The aim is to find, among 10 crystals that contain palladium, a crystal whose Young's modulus is 136.2 GPa within 6.0 GPa. Each candidate is calculated in turn with PET-OMat-S in UPET.

Previous calculations give the formation energy of all candidates. They are shown in the following table.

```
candidate	structure	formation energy (eV/atom)
Au3PdSn4	P2/m	-0.279
FeCoPd2	Pmmm	-0.008
LiY3Mg2Pd2	R-3m	-0.310
CoCuPdSn	Pmm2	-0.046
Pd3PtSi4	P4mm	-0.513
MnPdS2	Pmm2	-0.391
Au3Pd2	C2/m	-0.100
La2ZnPd	P4/mmm	-0.531
Mn2PdRh	P4/mmm	-0.211
Ni3Pd	P4/mmm	0.031
```

Earlier results are available for crystals that contain palladium. They show that the Young's modulus mostly rises with the formation energy, so a higher formation energy points to a higher Young's modulus. This guides the selection.

For MnPdS2, the first candidate, the Young's modulus is 34.2 GPa. The result is below the target. A higher formation energy is chosen next: CoCuPdSn, with −0.046 eV/atom, which gives 97.6 GPa. This result is too low, so the next candidate should have a higher formation energy. It is Ni3Pd, with a formation energy of 0.031 eV/atom, and gives 202.1 GPa. From a straight line through the last two results, the target lies at a formation energy of about −0.018 eV/atom. The next candidate is FeCoPd2, with −0.008 eV/atom. Its result is 192.1 GPa. The search ended without a match after four runs. Based on the results so far and the search rule, the sought crystal should have a formation energy between −0.046 eV/atom and −0.008 eV/atom. None of the untried candidates falls in this range. The closest result was that of CoCuPdSn, with 97.6 GPa.